Finding the pressure at which LuMn4Al8 (I4/mmm) reaches a given mean nearest-neighbour distance

Consider LuMn4Al8 (I4/mmm). Calculations with MACE-MPA-0 in MACE 0.3.16 are used to find the pressure at which its mean nearest-neighbour distance equals 2.5801 Å, to within 0.0030 Å. In this exercise the calculations can be carried out only at the settings 0, 2, 4 and 8 GPa, so the answer must be chosen from among these values.

Starting at 0 GPa, we find 2.5966 Å. At this stage the value is too high. It is known that pressure usually brings the atoms closer together, and so the setting 4 GPa should bring the value closer to the target. The run gives 2.5672 Å. A linear estimate from the last two points puts the target at roughly 2.2 GPa, so the next run is at 2 GPa, the nearest setting we can use. It yields 2.5816 Å. The result lies within the tolerance, and the search for 2.5801 Å is complete after three runs.